The question is which of 13 crystals that contain bromine has a band gap of 0.950 eV, within 0.200 eV. The band gap is calculated one candidate at a time with r2SCAN in the unnamed plane-wave code. The candidates and their formation energies, known from earlier calculations, are shown in the table below.

| candidate | formation energy (eV/atom) |
|---|---|
| Cs2Pb2Br3Cl3 (P-4m2) | -1.68 |
| Cs2PdI2Br4 (I4/mmm) | -1.25 |
| CsIBr2 (R-3m) | -1.28 |
| Ni2PBr (P-6m2) | -0.24 |
| Cs2WBr6 (Fm-3m) | -1.35 |
| Cs2SiI5Br (I4mm) | -1.18 |
| RbPbBr3 (Pnma) | -1.58 |
| Ac4Br3ClO4 (I4mm) | -3.40 |
| Ca5Br8Cl2 (P4/n) | -2.46 |
| Ta2Br (C2/m) | 0.12 |
| Ca2AuBrO2 (R-3m) | -2.28 |
| K4BrCl3 (R-3m) | -2.20 |
| Cd3Br4F2 (I4/mmm) | -1.45 |

Among crystals that contain bromine, a higher formation energy mostly goes with a smaller band gap. The search uses this rule to choose the next candidate.

First, Ca2AuBrO2 is calculated. The result is 3.253 eV. Too high, so we move to a higher formation energy. The candidate is Cs2SiI5Br, at -1.18 eV/atom. The calculation yields 0.629 eV. A straight line through the last two results puts the target at a formation energy of about -1.31 eV/atom. Of the crystals left, CsIBr2 comes nearest with -1.28 eV/atom, and it gives 2.154 eV. This is too high. A crystal with a higher formation energy is next: Cs2PdI2Br4, with -1.25 eV/atom. It gives 0.825 eV. The tolerance is met by this crystal. The search took four runs in total.